Defect formation energy across point defects in crystals that contain molybdenum: a search for a target value

We search among 13 point defects in crystals that contain molybdenum for one with a defect formation energy of 17.3 eV within 0.2 eV, computing one candidate at a time with PBEsol in VASP 6.6.1.

Earlier calculations give the maximum shift of a host atom for every candidate, as the following table shows.

| candidate | crystal structure | defect | max. shift of a host atom (Å) |
|---|---|---|---|
| W3Mo2Si10 | C2/m | Mo vacancy, cell of 29 atoms | 0.1 |
| WMoAsP3 | Cm | Mo vacancy, cell of 35 atoms | 0.2 |
| MoN | WC type | N interstitial, cell of 37 atoms | 0.6 |
| AlPtMo6 | Pm-3 | Al-on-Pt antisite, cell of 32 atoms | 0.0 |
| W2MoSi6 | C222 | W vacancy, cell of 35 atoms | 0.1 |
| W4MoN5 | P-6m2 | N vacancy (site 2 of 3), cell of 39 atoms | 0.1 |
| PtIrMo6 | Pm-3 | Mo-on-Ir antisite, cell of 32 atoms | 0.0 |
| Mo5As4 | I4/m | Mo vacancy (12-fold site), cell of 26 atoms | 0.1 |
| Na2MoO4 | spinel | Na vacancy, cell of 27 atoms | 0.1 |
| WMoSi2Ge2 | C2/m | Mo vacancy, cell of 35 atoms | 0.1 |
| WMo2Si6 | C222 | Si vacancy (next to 2 Mo, 5 Si and 3 W), cell of 35 atoms | 0.2 |
| W3MoO12 | P4 | W vacancy (site 2 of 3), cell of 31 atoms | 1.8 |
| TiMo3N4 | P6_3/mmc | Ti vacancy, cell of 31 atoms | 0.1 |

Earlier results indicate that, among point defects in crystals that contain molybdenum, the defect formation energy is mostly higher when the maximum shift of a host atom is larger. We let this guide the search.

The search opens with the Mo-on-Ir antisite in PtIrMo6. Its defect formation energy is 0.7 eV. The result lies below the target. We move to a larger maximum shift of a host atom and choose the W vacancy in W3MoO12 (1.8 Å), which yields 17.4 eV. The value meets the target of 17.3 eV within the tolerance, so this crystal is the one we want.